The question here is at which biaxial strain in the (001) plane the band gap of Zr2HfTiO8 (Pm) reaches 3.24 eV, within 0.02 eV, and calculations with PBE in CP2K are used to answer it. It should be kept in mind that the available settings are restricted to -3, -1.5, 0, +1.5 and +3 %, and no calculation can be performed between or beyond them.

Starting at -1.5 %, one obtains 3.34 eV. This is too high, and since a single run does not show which way to go, a second run is made at 0 %. It gives 3.25 eV. This meets the target 3.24 eV within the tolerance, which concludes the search after two runs.